We look for the strain along [010] under uniaxial stress at which LiGaCl4 (C2/m) has a transverse strain of −0.360 %. A difference of 0.070 % is allowed. The runs use PBE+D3(BJ) in VASP. We can only run the calculation at -3, -1.5, +1.5 and +3 %. No other settings are available.

At −1.5 %, the first run gives 0.347 %. With the value too high, and knowing that a crystal that is stretched in one direction usually shrinks across it, we choose +3 %. This run gives −0.696 %. A linear estimate puts the target at about +1.6 %. We choose the nearest setting, +1.5 %. The run gives −0.350 %. This is close enough to −0.360 %. The search ends after three runs.